The question here is which biaxial strain in the (0001) plane brings the energy of the first bright exciton of BN (R3m) to 5.23 eV within 0.01 eV, and we address it with HSE06+BSE in VASP. The calculations start from structures that had already been relaxed with r2SCAN+rVV10. Only the settings -1, 0, +1 and +2 % were available for the calculations, and any answer must be drawn from them.

Starting at 0 %, the calculation returns 5.16 eV. That value falls short of the target, but one run alone does not tell which way to move, so we add a run at +2 %, which gives 5.01 eV.

A straight line through the last two runs reaches the target at about -0.9 %. The nearest available setting is -1 %, which gives 5.23 eV. The result falls within the tolerance, which ends the search after three runs.